# Which of the crystals of two elements comes closest to the target elastic constant C12

The question for this part of the work was which of 9 crystals of two elements reaches an elastic constant C12 of 109.27 GPa, within 2.00 GPa. We answered it with PBE+D3(BJ) calculations in VASP, one candidate after another.

As a starting point, the mean nearest-neighbour distance of each candidate, obtained in earlier calculations, is given in the table below.

| candidate | structure | mean nearest-neighbour distance (Å) |
|---|---|---|
| WS2 | P6_3/mmc | 2.41 |
| InS | R3m | 2.53 |
| ZnS | zinc blende | 2.33 |
| WS2 | CdI2 type | 2.42 |
| HgTe | P3_221 | 2.76 |
| InN | zinc blende | 2.17 |
| LaAs | rock salt | 3.06 |
| AlSb | zinc blende | 2.67 |
| HgSe | zinc blende | 2.68 |

Earlier results for crystals of two elements show that those with a larger mean nearest-neighbour distance mostly have a lower elastic constant C12, and this was used to guide the choice of candidates. The first candidate was WS2 (CdI2 type), whose elastic constant C12 came out as 9.25 GPa. As that fell short of the target, ZnS followed, a crystal with a smaller mean nearest-neighbour distance (2.33 Å), and it gave 63.07 GPa. The last two results, joined by a straight line, suggest a mean nearest-neighbour distance of about 2.25 Å. The nearest remaining candidate is InN (2.17 Å), for which we found 110.17 GPa. The search therefore stopped with this crystal as the one being looked for.